### Finding the strain along [0001] under uniaxial stress that gives Li2TaNbO6 (R-3) a chosen density

This search looks for the strain along [0001] under uniaxial stress that gives Li2TaNbO6 (R-3) a density of 5.811 g/cm³, to within 0.005 g/cm³. Each run is a PBE calculation in SIESTA. Runs can be made at 0, +1.5, +3 and +4.5 % only.

The search starts at 0 %. This gives 5.845 g/cm³. The last result was too high. In general, stretching a crystal usually lowers its density. This led to +1.5 % as the next setting, with a result of 5.810 g/cm³. This is close enough to the target. The search took two runs in all. Between the runs, an interpolation puts exactly 5.811 g/cm³ at about +1.46 %.